For MnGeO3 (R-3), the biaxial strain in the (0001) plane is sought at which the density amounts to 5.40 g/cm³, with a tolerance of 0.01 g/cm³. Calculations with SevenNet-0 in SevenNet 0.13.0 serve to find it. The settings open to calculation are restricted to -1.5, -1, -0.5 and 0 %.

At 0 %, the first run yields 5.34 g/cm³. The value obtained so far is too low. Since stretching a crystal usually lowers its density, the next run is made at -0.5 %, which gives 5.37 g/cm³.

A linear estimate from the last two runs places the target at about -1.00 %. The run is therefore made at -1 %, the nearest available setting, and yields 5.40 g/cm³. Since this falls within the tolerance, the search is complete, three runs having been made.